For MgO (rock salt), the question is which biaxial strain in the (001) plane gives a strain normal to the plane of 1.04 % within 0.10 %. Each run is an LAK calculation in VASP. The answer is limited to the computed settings, which are -1.6, -0.8, +0.8 and +1.6 %.

Starting at +0.8 %, the run gives -0.49 %. The value so far is too low. Since a crystal that is stretched in a plane usually gets thinner across it, the next run uses -1.6 %, which gives 1.06 %. The result meets the target of 1.04 % within the tolerance. The search is complete.